This memo tracks a search over 13 iodine-doped crystals that contain selenium. Target substitution energy: 0.576 eV, within 0.050 eV. Runs use MACE-MPA-0+D3(BJ) in MACE, one crystal at a time.

Earlier calculations give the distance to the site's neighbours of each candidate:

```
candidate	crystal structure	defect	mean distance to neighbours (Å)
Mg2GaCuSe4	I-42m	I-doped, cell of 40 atoms	2.84
GaIn3Se2S2	P3m1	I-doped, cell of 32 atoms	2.78
WSe2	P6_3/mmc	I-doped, cell of 24 atoms	2.78
WMoSe2S2	P3m1	I-doped, cell of 24 atoms	2.76
Sn4Se3S5	Cm	I-doped, cell of 24 atoms	3.04
ZrHfSe4	P-3m1	I-doped, cell of 36 atoms	2.99
WMoSe4	Pmma	I-doped, cell of 24 atoms	2.74
GaInTeSe	P3m1	I-doped, cell of 32 atoms	2.79
HfSnSe4	P-3m1	I-doped, cell of 24 atoms	2.98
WSeS	–	I-doped, sheet, cell of 36 atoms	2.73
Sn2SeS3	P3m1	I-doped, cell of 24 atoms	3.05
MoSeS	Cm	I-doped, cell of 24 atoms	2.74
ZnHg3Se2S2	Pmm2	I-doped, cell of 32 atoms	3.02
```

For iodine-doped crystals that contain selenium, earlier results show a trend: those with a larger distance to the site's neighbours mostly have a lower substitution energy. The search uses this. Start: I-doped MoSeS, with a substitution energy of 1.212 eV. The result is above target. We move to a larger distance to the site's neighbours and pick I-doped Mg2GaCuSe4 (2.84 Å). Result: 0.603 eV. The target was 0.576 eV. This crystal meets it, so the search stops.